Among 9 crystals of space group R-3, a crystal with a refractive index of 1.402 is sought, with a tolerance of 0.030. Each candidate is calculated in turn, using PBE in VASP 6.6.1.

The band gap of each candidate is known from earlier calculations. The following table lists these values.

```
candidate  band gap (eV)
BaSnF6             5.531
CaSnF6             5.386
MgSnB2O6           3.585
Li8TiO6            3.310
NaSbO3             2.643
SrSnB2O6           3.594
CaSnB2O6           3.687
KBiO3              1.190
ZnGeCl6            1.431
```

Among crystals of space group R-3, a larger band gap mostly goes with a lower refractive index, as earlier results show. The search uses this to choose the next candidate.

The first candidate, CaSnB2O6, gives 1.815. Since the result lies above the target, a crystal with a larger band gap is taken next: BaSnF6, at 5.531 eV, which gives 1.377. With this result, the target of 1.402 is met within the tolerance. The crystal sought has thus been found.